In search of the right number of layers: the band gap of MoTe2 (P6_3/mmc)

Using HSE06@PBE in GPAW 26.7.0, I looked for the number of layers at which the band gap of MoTe2 (P6_3/mmc) equals 1.372 eV to within 0.030 eV. Before these calculations, I had relaxed the crystal structures with rev-vdW-DF2. The settings available to me were limited to 1, 2, 3 and 4 layers.

At 4 layers, the result is 1.150 eV. Because I had started at an extreme setting and fallen short, there was only one direction left to go. I moved to 2 layers and obtained 1.374 eV. Since this is within the tolerance, there was no need for another run.